This entry seeks the pressure at which InAg3 (Cu3Au type) has a Fermi velocity of 12.573 ×10⁵ m/s. A deviation of 0.030 ×10⁵ m/s is accepted. The runs use PBEsol in Elk. Runs are available only at the following settings: 0, 2.5, 5 and 7.5 GPa.

The first run, at 2.5 GPa, gives 12.397 ×10⁵ m/s. The value is too low. One run gives no direction. The second run, at 0 GPa, yields 12.203 ×10⁵ m/s. A straight line through the last two runs reaches the target at about 4.8 GPa. The nearest available setting is 5 GPa. It gives 12.583 ×10⁵ m/s. The tolerance is met. The search is complete after three runs.

The following table records each run described above, from first to last.

```
pressure (GPa)  mean Fermi velocity (×10⁵ m/s)
2.5                                     12.397
0                                       12.203
5                                       12.583
```